The question is at which biaxial strain in its plane the film height of AlGe2SbS5 (single layer) reaches 12.45 Å, within 0.02 Å. I answered it with PBEsol calculations in GPAW. The calculations can only be done at -1.6, -0.8, 0, +0.8 and +1.6 %. Any answer has to come from that set.

The first setting tried is 0 %, which gives 12.26 Å. The value is below the target, but a single run doesn't show the direction. A second run at −1.6 % gives 12.44 Å. So the answer is −1.6 %, where the value comes out at 12.44 Å (12.45 Å wanted), after two runs.